Using the unnamed code with r2SCAN, I determine which of 13 crystals of space group P3m1 that contain arsenic has a minimum optical phonon frequency of 37.4 cm⁻¹, to within 2.0 cm⁻¹, by calculating one candidate after another. Before starting, I collect the known volume per atom of each candidate from earlier calculations in a table.

```
candidate,volume per atom (Å³)
GaB2SbAs2,18.130
Ga4B2Sb3As3,22.687
Al3SbAs2,24.987
AlIn5Sb3As3,30.794
AlGaInAs3,24.643
Ga4Sb3As,27.312
AlGa2As2P,21.965
In3AsPN,22.995
AlIn3As4,27.015
ZrHfAsC,16.198
AlIn5As3P3,26.131
GaIn5SbAs5,28.644
Al3SbAsP,24.119
```

Guide for the search: among crystals of space group P3m1 that contain arsenic, earlier results show that a larger volume per atom mostly comes with a lower minimum optical phonon frequency. For the first candidate, Al3SbAsP, the result is 60.3 cm⁻¹. With the result above the target, I go to a larger volume per atom and calculate AlIn3As4 (27.015 Å³). It gives 38.3 cm⁻¹. This is the crystal sought. The search is complete.